The question here is the pressure at which the band gap of SiGeO4 (P-3m1) comes to 4.119 eV, within 0.020 eV. It is answered by calculations with PBE in GPAW. Calculations can be done at 0, 2, 4 and 6 GPa and at no other setting.

The first run, at 4 GPa, gives 3.979 eV.

With the value too low and the direction unknown after one run, the next run is at 6 GPa. It yields 4.114 eV.

With this value the target of 4.119 eV is met, and no further run is needed.